Finding the strain along [001] under uniaxial stress that gives MgO (rock salt) a target minimum direct gap

For MgO (rock salt), the minimum direct gap should come to 4.515 eV, within 0.009 eV. Calculations with PBEsol in VASP determine the strain along [001] under uniaxial stress needed. Calculations are available only at the following settings: -1, 0, +1 and +2 %.

The search begins at 0 %, with a result of 4.650 eV.

The result exceeds the target. A second run at +2 %, needed to find the direction, yields 4.510 eV.

The search is complete, since the result now meets the target of 4.515 eV within the tolerance. It used two runs.

Interpolating between the runs puts the exact value of 4.515 eV at about +1.93 %.